This part concerns Al2PN (P3m1). Using PBE calculations in VASP 6.6.1, I search for the strain along [1-100] under uniaxial stress at which its volume per atom is 15.11 Å³, give or take 0.01 Å³. I can only run calculations at the following settings: -2.4, -1.2, 0, +1.2 and +2.4 %.

At −1.2 % I get 15.15 Å³. The value so far was too high. Since stretching a crystal usually gives it more volume, I moved to −2.4 %, on the side this points to, and obtained 15.08 Å³. Neither −2.4 % nor −1.2 % gives a result within the tolerance, although they are neighbouring settings and the target of 15.11 Å³ lies between their results. The nearest I can get is −2.4 %, with 15.08 Å³. By a straight line between the two results, the target would be reached at about −1.9 %.